Here is how I searched the 9 crystals of space group Cmmm that contain oxygen for one with a shear modulus of 77 GPa, to within 2 GPa. Each shear modulus was calculated separately with MACE-MPA-0 in MACE. Each candidate's mean nearest-neighbour distance was already available from earlier calculations, and the table below lists them.

```
candidate  mean nearest-neighbour distance (Å)
ScSbO4                                  2.0200
LuWO4                                   2.0314
LuNbO4                                  2.0398
ScTi3O4                                 2.1671
GeSnO4                                  1.9503
ScPO4                                   1.7673
ScAsO4                                  1.8950
TiSiO4                                  1.8300
NaLiNb2O6                               2.0990
```

In earlier results for crystals of space group Cmmm that contain oxygen, the ones with a larger mean nearest-neighbour distance mostly have a lower shear modulus, so I picked candidates with that in mind. The first candidate was ScPO4, with a shear modulus of 124 GPa. That is too high, so next I took a crystal with a larger mean nearest-neighbour distance: ScSbO4, whose mean nearest-neighbour distance is 2.0200 Å. It gave 84 GPa. A straight line through the last two results puts the target at a mean nearest-neighbour distance of about 2.0642 Å. Of the crystals left, LuNbO4 comes nearest, at 2.0398 Å, and it gave 78 GPa. That makes this crystal the one being looked for, and the search stops here.